Goal: a minimum direct gap of 12.0 eV ± 0.2 eV for LiF (rock salt), by varying the pressure. Calculations: r2SCAN, VASP 6.6.1. Runs can be made at 0, 5, 10 and 20 GPa only.

The run at 0 GPa comes out at 10.6 eV. Since the first run, at an end setting, already gave a value that is too low, only one side is left. Next: 10 GPa, giving 11.7 eV. Not far enough yet. Further on, at 20 GPa, the result is 12.5 eV. The search ends without a match. The results for 10 GPa and 20 GPa enclose 12.0 eV, yet both miss the tolerance, 10 GPa being closer with 11.7 eV. A straight line gives about 13.8 GPa.